We determine the biaxial strain in the (0001) plane at which W2Mo2Se5S3 (P3m1) has a band gap of 0.314 eV. The tolerance is 0.010 eV. Calculations use PBE+D3(BJ) as implemented in GPAW 26.7.0. Calculations are available only at -1.6, -0.8, 0, +0.8 and +1.6 %.

The first run, at 0 %, gives 0.509 eV.

This value is too high. One run does not show the direction, so we try +0.8 %. It gives 0.453 eV.

We are moving in the right direction. The step was too small, so we try +1.6 %. The result is 0.312 eV.

This is within the tolerance, so no further run is needed.

Between the runs, interpolation gives about +1.589 % for exactly 0.314 eV.

The full sequence of runs is summarized below.

```
strain (%)  band gap (eV)
0                   0.509
0.8                 0.453
1.6                 0.312
```